The aim is to find the thickness of a film with (101) faces at which the work function of Hf2Ga (I4/mcm) equals 3.72 eV, within a tolerance of 0.01 eV. The calculations use PBE in Quantum ESPRESSO 7.5. The set of settings at which calculations were possible is limited to 4.2, 6.2, 8.3 and 10.4 Å.

A first run is made at 10.4 Å, giving 3.70 eV. A value that is too low at an extreme setting leaves only one direction open. Accordingly, 6.2 Å was examined next, and it gave 3.78 eV. Since the results at 6.2 Å and 10.4 Å bracket the target, a run is made at 8.3 Å, which lies between them. The value obtained is 3.72 eV. This value meets the target of 3.72 eV within the tolerance, so no further runs are required.